Calculations with PBEsol in GPAW 26.7.0 were run to find the biaxial strain in the (0001) plane that brings the mean nearest-neighbour distance of ZnS (P6_3mc) to 2.310 Å, within 0.001 Å. Only the following settings are available for the runs: -1.6, -0.8, 0, +0.8 and +1.6 %.

At 0 %, the first run gives 2.319 Å. Because stretching a crystal usually moves its atoms apart, a value that is too high calls for a move toward -1.6 %. The run there gives 2.300 Å. A straight line through the last two runs reaches the target at about -0.76 %. The nearest available setting is -0.8 %, which gives 2.309 Å. The target of 2.310 Å is met within the tolerance, and no further runs are needed.